# Target volume per atom of Ti4CN3 (P4/mmm): scan in strain along [001] under uniaxial stress

Calculations with tblite at the GFN1-xTB level are used to find the strain along [001] under uniaxial stress at which Ti4CN3 (P4/mmm) has a volume per atom of 9.453 Å³ ± 0.008 Å³. The data set contains runs at -2, -1, 0, +1 and +2 % and at no other settings.

The search starts at -2 %, which gives 9.291 Å³. Value so far: too low. Physically, stretching a crystal usually gives it more volume. The search therefore moves to -1 %, with the result 9.329 Å³.

A linear estimate based on the last two runs gives +2.3 %. The closest available setting is +2 %. It yields 9.449 Å³. This value meets the target within the tolerance, and the search is finished after three runs.